Finding a crystal with a chosen minimum direct gap among crystals of three elements

The task is to find, among 10 crystals of three elements, a crystal with a minimum direct gap of 1.18 eV, to within 0.20 eV. Each candidate is calculated separately with WC in GPAW 26.7.0. The crystal structures were relaxed beforehand with PBEsol, a different method from the one used for these values.

Each candidate comes with a known mean atomic mass, as listed here.

```
candidate         mean atomic mass (u)
Cd3Te2Se (I-4m2)                111.90
Zn2HgS3 (P3m1)                   71.25
Li3PO4 (I-42m)                   14.47
Ca2PI (R-3m)                     59.51
LiFeN (P6_3mc)                   25.60
Y3TaO7 (Cmme)                    50.88
YScO3 (R32)                      36.37
Sr2SnO4 (I4/mmm)                 51.14
MgCdSe2 (P-6m2)                  73.66
Cd2SeS (R3m)                     83.96
```

Earlier results for crystals of three elements show that those with a higher mean atomic mass mostly have a smaller minimum direct gap. We use this to guide the choice.

We start the search with Cd3Te2Se and obtain 0.49 eV. The value is below the target. We therefore choose Cd2SeS, which has a lower mean atomic mass of 83.96 u, and obtain 0.56 eV. We are below the target, so the next crystal should have a lower mean atomic mass. MgCdSe2 fits, with 73.66 u, and gives 0.60 eV. The result falls short of the target. So we look for a lower mean atomic mass and take Ca2PI, with 59.51 u. Its result is 1.77 eV. From the last two points, a straight line gives a mean atomic mass of about 66.65 u for the target. We pick Zn2HgS3, whose mean atomic mass of 71.25 u is nearest, and obtain 0.62 eV. Let us take stock. The results so far, combined with the rule that guided our choices, say that the crystal we seek should have a mean atomic mass between 59.51 u and 71.25 u. Checking the list of untried candidates, we find none in this range. The search therefore ends without a find. For comparison, the closest value seen across five runs was 0.62 eV, for Zn2HgS3.